For 11 crystals that contain titanium, the formation energy is not yet known. The crystal that reaches -0.484 eV/atom, within 0.090 eV/atom, is located by calculating the candidates successively with PBEsol in VASP 6.6.1.

The table below gives, for each candidate, the volume per atom obtained in earlier calculations.

```
candidate    structure  volume per atom (Å³)
HfTiPb2O6        Fm-3m                12.906
Ti3CoPd2Ge3       Amm2                14.593
Ti3ZnCdO8          R3m                11.901
Li2TiNiS4         P2/m                15.163
TiTaSi2           R-3m                16.258
SrTiO3             R3m                11.848
Ti2NbWO8            Pm                10.888
Hf2TiNbSe8        Cmm2                23.830
TiOs         CsCl type                14.337
ZrTi2N3           Cmcm                10.257
BaHfTiSnO6       F-43m                13.105
```

Within crystals that contain titanium, earlier calculations show that a higher formation energy mostly accompanies a larger volume per atom. Candidates are chosen with this in mind.

1. Starting with Ti2NbWO8, one obtains a formation energy of -2.716 eV/atom.
2. The value lies below the target. The search therefore turns to Li2TiNiS4, whose volume per atom of 15.163 Å³ is larger, and obtains -1.087 eV/atom.
3. On a linear estimate from the two most recent results, the target corresponds to a volume per atom near 16.745 Å³. The closest remaining candidate is TiTaSi2, at 16.258 Å³. Its result is -0.311 eV/atom.

The search is concluded with a negative result. According to the results so far and the rule applied, the volume per atom of the sought crystal ought to lie in the interval from 15.163 Å³ to 16.258 Å³. Every untried candidate lies outside it. The closest value recorded is -0.311 eV/atom, for TiTaSi2.